The question is which pressure brings the band gap of Ge3Te2Se (C2/m) to 0.27 eV, within 0.01 eV. It is answered with BLYP in VASP. The crystal structures were relaxed with r2SCAN before these calculations. Values are available at 0, 1, 2 and 3 GPa. Other settings have no entries.

First run: at 0 GPa, 0.37 eV. The first run used a setting at one end of the range. Its result was too high. Only settings on one side are left. The next run uses 1 GPa and gives 0.31 eV. By a straight line through the last two points, the target lies at about 1.7 GPa. Nearest setting: 2 GPa. Result: 0.25 eV. No available setting works. 1 GPa gives a result on one side of 0.27 eV and 2 GPa on the other. They are neighbours. Both miss the tolerance. The nearest result is 0.25 eV, from 2 GPa. Interpolating between the two gives about 1.7 GPa.